Target: an electron affinity of 4.343 eV ± 0.030 eV for CsRbPtCl6 (F-43m). Runs with PBE in ABINIT 10.8.3 vary the thickness of a film with (110) faces until the target is met. Runs are possible only at 3.7, 7.4, 11 and 14.7 Å.

At 11 Å, the first result is 4.858 eV. That is too high. One run does not show which way to go, so a second run follows at 14.7 Å. It gives 4.894 eV. The value moved away from the target. We turn around and try 3.7 Å, which gives 4.336 eV. The result is close enough to the target of 4.343 eV. The search stops here.

Here are the runs, listed in the order in which they were carried out.

```
thickness (Å),electron affinity (eV)
11,4.858
14.7,4.894
3.7,4.336
```